The strain along [001] under uniaxial stress at which the density of Ba2HfO4 (I4/mmm) equals 7.545 g/cm³ within 0.006 g/cm³ is sought. Calculations are carried out with PBEsol in Quantum ESPRESSO. Only the settings -3, -2, -1 and 0 % are available for runs.

The initial setting is −3 %, for which the calculation gives 7.617 g/cm³. Because stretching a crystal usually lowers its density and the current value is too high, −2 % is chosen for the next run. It yields 7.580 g/cm³. The last two runs are joined by a straight line, which meets the target at roughly −1.1 %. A run at −1 %, the nearest available setting, yields 7.541 g/cm³. This is within the tolerance around the target of 7.545 g/cm³, and the search is ended after three runs.